Which of these 15 crystals that contain germanium reaches a Young's modulus of 175.6 GPa? A miss of up to 8.0 GPa is allowed. We compute the Young's modulus of one candidate after another, using MACE-MPA-0 in MACE 0.3.16.

From earlier calculations we have the volume per atom of all candidates. The table lists them.

```
candidate      structure  volume per atom (Å³)
Al3Pd2Pt2Ge           P1                  14.8
MgCoGeO4            Imma                  10.8
CaGe2          CdI2 type                  23.3
GeTe           rock salt                  27.1
GeB4                  Cm                   9.8
AlCoRuGe            P4mm                  12.7
Ru8Si7Ge              R3                  13.4
ZrGeO4                Pc                  11.0
NbMo2Si5Ge            Cm                  14.1
CoPt3Si2Ge2           Pm                  15.1
BaZrAl4Si3Ge          Pm                  21.2
NiPd6PtSi4Ge4         Cm                  15.3
CrFeSiGe            P2_1                  12.5
HfGeSn2O8           Pmmm                  12.0
Fe12Pt2SiGe       I4/mmm                  12.4
```

Earlier results for crystals that contain germanium show a pattern. Those with a larger volume per atom mostly have a lower Young's modulus. This guides our choice.

The first candidate is AlCoRuGe. Its Young's modulus comes out at 251.9 GPa. A larger volume per atom should bring the value down. So we try NiPd6PtSi4Ge4, at 15.3 Å³. The result is 135.2 GPa. A straight line through the last two results puts the target at a volume per atom of about 14.4 Å³. Of the candidates left, NbMo2Si5Ge comes nearest, at 14.1 Å³, and it gave 357.9 GPa. The last two results, joined by a straight line, point to a volume per atom of roughly 15.1 Å³. Next: CoPt3Si2Ge2 (15.1 Å³), result 170.5 GPa. That is the crystal we wanted. It took four runs.